The question addressed is which thickness of a film with (11-20) faces brings the work function of Y2C (R-3m) to 2.892 eV, within 0.009 eV. Answers are obtained from r2SCAN+rVV10 calculations carried out in VASP. All structures were first relaxed using r2SCAN, and the present calculations were performed on these relaxed structures. Within this study, a crystal can be evaluated at 5.3, 7.1, 8.9 and 10.7 Å only.

The search begins at 10.7 Å, where the result is 2.863 eV.

The first run used the extreme setting, and the value it gave is too low. Only settings on one side of the range remain, so 7.1 Å is tried next. It gives 2.924 eV.

The target lies between the results at 7.1 Å and 10.7 Å, so the next run is made at 8.9 Å, between the two. It gives 2.897 eV.

With this result inside the tolerance, the search is complete after three runs.